Target Young's modulus within crystals that contain strontium: candidate search

Sought is the crystal among 9 crystals that contain strontium with a Young's modulus of 87.49 GPa, within 5.00 GPa. The Young's modulus is calculated one candidate at a time with PBE in the unnamed code.

From previous calculations, the formation energy is available for each candidate. These values are given below.

| candidate | structure | formation energy (eV/atom) |
|---|---|---|
| Sr6AlGaN6 | P-6 | -0.702 |
| BaSrIn2O5 | Cc | -2.068 |
| SrCaTi2O6 | Pmm2 | -3.118 |
| SrZrGa2Ag2 | Imm2 | -0.272 |
| BaSrZr2O6 | Pmm2 | -3.263 |
| Sr2HfPbO6 | Fm-3m | -2.437 |
| SrSn2PbO6 | P4/mmm | -1.735 |
| SrCaZr2O6 | Cmmm | -3.241 |
| SrHf2SnO6 | Pmm2 | -2.879 |

Among crystals that contain strontium, a higher formation energy has mostly been found together with a lower Young's modulus in earlier calculations, and the search is guided accordingly. The first candidate is BaSrIn2O5, with a Young's modulus of 104.89 GPa. Since the value is too high, SrSn2PbO6 is calculated next for its higher formation energy of -1.735 eV/atom. The result is 210.47 GPa. The result for SrSn2PbO6 moved away from the target, against the rule of thumb, so the formation energy is not all that counts. The search is continued. Since the value is too high, SrZrGa2Ag2 is calculated next for its higher formation energy of -0.272 eV/atom. The result is 81.08 GPa. A linear estimate from the last two results places the target near a formation energy of -0.344 eV/atom. The closest remaining candidate, Sr6AlGaN6 at -0.702 eV/atom, yields 89.11 GPa. The target of 87.49 GPa is met by Sr6AlGaN6 at 89.11 GPa after four runs.